I have 10 crystals that contain aluminium to choose from, and I want one with a shear modulus of 31.44 GPa within 3.00 GPa. I compute the shear modulus for one candidate at a time, with MACE-MPA-0 in MACE. For each candidate, the formation energy from earlier calculations is listed below.

| candidate | structure | formation energy (eV/atom) |
|---|---|---|
| La2ScAlO6 | P4/mmm | -3.46 |
| ScVAlAs | Pmn2_1 | -0.45 |
| Al5Ni4Cu | P-6m2 | -0.39 |
| ZrTi3Al3Ga | Pm | -0.42 |
| Hf5Al2C3 | R-3m | -0.81 |
| Al3SbAs2 | Imm2 | -0.36 |
| Al4InN5 | R-3m | -0.88 |
| Al2Ga5InAs8 | Cm | -0.36 |
| CdAl2O4 | Pnma | -2.49 |
| Al2SbAs | R3m | -0.29 |

Earlier results for crystals that contain aluminium show that those with a higher formation energy mostly have a lower shear modulus, and I used this to guide my choice.

First I calculated CdAl2O4, and the shear modulus is 54.05 GPa. Since the result is too high, I moved to Al4InN5, whose formation energy is higher at -0.88 eV/atom. The result is 152.03 GPa. The rule of thumb failed for Al4InN5, whose result moved away from the target. The formation energy alone does not settle it, so the search continues. Since the result is too high, I moved to Al2SbAs, whose formation energy is higher at -0.29 eV/atom. The result is 27.75 GPa. The value is too low. So the next pick is Al5Ni4Cu, whose formation energy is lower, at -0.39 eV/atom. It gives 63.16 GPa. Above target, so the next candidate is Al3SbAs2, with a higher formation energy of -0.36 eV/atom. It gives 30.44 GPa. This crystal is the one that matches the target of 31.44 GPa, so the search is complete.